Which biaxial strain in the (001) plane gives WP2 (Cmc2_1) an in-plane stress of 4.0 GPa, within 0.9 GPa? Runs with PBE in VASP settle the question. Calculations are available only at the following settings: -2.4, -1.2, +1.2 and +2.4 %.

The first run, at -1.2 %, gives -4.9 GPa.

The result is too low, and because more stretching needs more tensile stress, the next setting is +1.2 %. It yields 4.6 GPa.

With this value inside the tolerance, the search is complete after two runs.